Search among crystals of two elements for a target minimum optical phonon frequency

Which of 12 crystals of two elements has a minimum optical phonon frequency of 87 cm⁻¹, within 7 cm⁻¹? Minimum optical phonon frequency is calculated for one candidate at a time with PBEsol in VASP. The table lists the volume per atom of every candidate, taken from earlier calculations.

| candidate | volume per atom (Å³) |
|---|---|
| SiO2 (Ama2) | 15.511 |
| Ti3Al (Cu3Au type) | 16.006 |
| FeNi (P4/mmm) | 10.753 |
| Ta2O5 (Pbam) | 17.417 |
| IrSi2 (fluorite) | 15.245 |
| Fe3Co (P4/mmm) | 10.976 |
| NiW3 (Cu3Au type) | 14.418 |
| TaAl5 (P6_322) | 15.991 |
| GeO2 (P4_12_12) | 14.854 |
| Y2S3 (P-3m1) | 22.552 |
| BaO (P4_2/mnm) | 26.330 |
| LiPb (Fd-3m) | 24.594 |

The choice of the next candidate follows a trend seen in earlier results for crystals of two elements: a larger volume per atom mostly comes with a lower minimum optical phonon frequency. First calculated: IrSi2, with a minimum optical phonon frequency of 268 cm⁻¹. Since the value is above the target, BaO is chosen for its larger volume per atom (26.330 Å³). Result: 29 cm⁻¹. A straight line through the last two results puts the target at a volume per atom of about 23.640 Å³. Of the candidates left, LiPb comes nearest, at 24.594 Å³, and it gives 81 cm⁻¹. Search complete: this crystal meets 87 cm⁻¹.